Thickness of a film with (11-20) faces and the band gap of Mg2ZnHgTe4 (R3m)

At which thickness of a film with (11-20) faces does the band gap of Mg2ZnHgTe4 (R3m) come to 1.55 eV, within 0.01 eV? I used PBE calculations in Quantum ESPRESSO to find out. Calculations are possible at 4.6, 6.9, 9.1 and 11.4 Å only, and at no other setting.

The first run, at 6.9 Å, gives 1.58 eV. This is above the target. To learn which way to go, I made a second run at 11.4 Å and obtained 1.35 eV.

The target lies between the results at 6.9 Å and 11.4 Å, so I ran 9.1 Å, which lies between them. It gives 1.55 eV. I accepted this value, since it lies within the tolerance, and made no further runs.